A search over the pressure for a chosen lattice parameter c of Ti2Ta3NbC6 (C2)

For Ti2Ta3NbC6 (C2), the goal is a lattice parameter c of 5.38 Å within 0.01 Å, and optB88-vdW calculations in CP2K are used to find the pressure that achieves it. Only the settings 0, 5, 10 and 20 GPa were available for the calculations, and any answer must be drawn from them.

The first run, at 0 GPa, gives 5.43 Å. The value so far was too high. Because pressure usually shortens the lattice parameters, the next run used 10 GPa, which gave 5.38 Å. That is close enough to the target of 5.38 Å, and the search is complete after two runs.